# Finding the share of Zn replaced by Mg at which ZnO (rock salt) reaches a target density

The question: at which share of Zn replaced by Mg does the density of ZnO (rock salt) reach 5.88 g/cm³, within 0.30 g/cm³? We answer it with PET-MAD-S 1.6 calculations in UPET 0.3.1. Runs are possible only at 0, 12.5, 62.5, 75 and 100 %.

We start at 100 %. The result is 3.61 g/cm³.

As the first run was made at an end of the range and fell short, there is just one direction left to explore. Trying 75 % gives 4.47 g/cm³.

Draw a straight line through the last two points. It hits the target near 34 %. The next run is at 12.5 % and gives 6.56 g/cm³.

The runs at 12.5 % and 75 % lie on opposite sides of the target. A setting between them, 62.5 %, gives 4.89 g/cm³.

The neighbours 12.5 % and 62.5 % enclose the target of 5.88 g/cm³. Still, neither result is within the tolerance. The best available setting is 12.5 %, with 6.56 g/cm³. A linear estimate places the target at roughly 33 %.